### Y2GaInS6 (P-6m2): finding the pressure that gives a chosen mean nearest-neighbour distance

Which pressure gives Y2GaInS6 (P-6m2) a mean nearest-neighbour distance of 2.469 Å, within 0.003 Å? To find out, we ran PBEsol calculations in GPAW at several settings. We were able to run the calculations at 0, 1.5, 3, 4.5 and 6 GPa, and at no other settings.

At 0 GPa, the starting point, the result is 2.514 Å.

Because pressure usually brings the atoms closer together, a result that is too high tells us which side of the range to try next. We therefore choose 1.5 GPa and obtain 2.498 Å.

Based on a linear estimate through the last two runs, the target should lie at about 4.2 GPa. At 4.5 GPa, the nearest available setting, the result is 2.470 Å.

The search is therefore complete after three runs.